In this example we search 12 films with (101) faces for one with an ionisation energy of 7.031 eV, within 0.100 eV. Each candidate's ionisation energy is calculated in turn with r2SCAN in the unnamed plane-wave code. Earlier calculations provide the following values of the band gap for the candidates.

| candidate | crystal structure | film | band gap (eV) |
|---|---|---|---|
| ScVO4(101) | I4_1/a | 8.8 Å | 3.0 |
| CO2(101) | P4_12_12 | 9.9 Å | 5.5 |
| ZrO2(101) | P4_2/nmc | 5.9 Å | 4.1 |
| HfGeO4(101) | I4_1/a | 8.8 Å | 4.0 |
| MgTaNbO6(101) | P-42_1m | 8.4 Å | 3.3 |
| SrAlGaSe4(101) | P4/nbm | 4.8 Å | 2.8 |
| GeO2(101) | rutile | 4.8 Å | 4.2 |
| HfO2(101) | P4_2/nmc | 8.8 Å | 4.8 |
| HfSnO4(101) | I4_1/amd | 9.7 Å | 2.6 |
| SiO2(101) | P4_12_12 | 8.2 Å | 6.2 |
| YVO4(101) | I4_1/a | 4.6 Å | 3.8 |
| CaWO4(101) | I4_1/a | 4.7 Å | 5.6 |

For films with (101) faces, earlier results suggest that the ionisation energy is mostly higher where the band gap is larger. This is our guide in choosing the next candidate.

1. First, ZrO2(101): the calculation gives 6.901 eV.
2. Too low. Following the rule of thumb, we move to a larger band gap and try HfO2(101) (4.8 eV), which gives 7.064 eV.

HfO2(101) meets the target with 7.064 eV.